For Co5Cu (P2/m), the biaxial strain in the (010) plane giving a maximum atomic spin moment of 1.67 μB within 0.01 μB is sought by calculation (PBEsol, GPAW). Only the following settings are open for runs: -3, -1.5, 0, +1.5 and +3 %.

First run at 0 %: 1.64 μB. Below target. To find the direction, a second run at +1.5 %: 1.67 μB. The target was 1.67 μB, and this result is within tolerance. Done.